The aim is to find the biaxial strain in the (0001) plane at which Al2PN (P3m1) attains a mean nearest-neighbour distance of 2.0150 Å (tolerance 0.0007 Å). Calculations with SevenNet-l3i5 in SevenNet are used to answer this. Only the settings -0.75, 0, +0.75 and +1.5 % are accessible to the calculations.

The search begins at +1.5 %, which gives 2.0195 Å.

At this stage the result is too high. It is known that stretching a crystal usually moves its atoms apart. The search therefore moves to 0 %, where the value is 2.0098 Å.

A linear estimate from the last two results places the target near +0.80 %. At +0.75 %, the closest setting available, the value is 2.0145 Å.

The value is sufficiently close to the target of 2.0150 Å, and the search is complete after three runs.